Finding the pressure that gives ZrIr2MoSi2 (Pmc2_1) a chosen lattice parameter a

The question is which pressure brings the lattice parameter a of ZrIr2MoSi2 (Pmc2_1) to 3.890 Å, within 0.004 Å. Calculations with CHGNet 0.3.0 in the chgnet package answer it. Runs are possible only at 0, 2, 4 and 8 GPa.

At 0 GPa, the first result is 3.962 Å. The value so far is too high. It is known that pressure usually shortens the lattice parameters. This points to 4 GPa. The run there gave 3.924 Å. Fitting a straight line to the last two points puts the target at about 7.6 GPa. The run at 8 GPa, the nearest option, gives 3.887 Å. This is close enough to 3.890 Å. The search is complete.

All runs appear below in the order in which they were made.

| pressure (GPa) | a (Å) |
|---|---|
| 0 | 3.962 |
| 4 | 3.924 |
| 8 | 3.887 |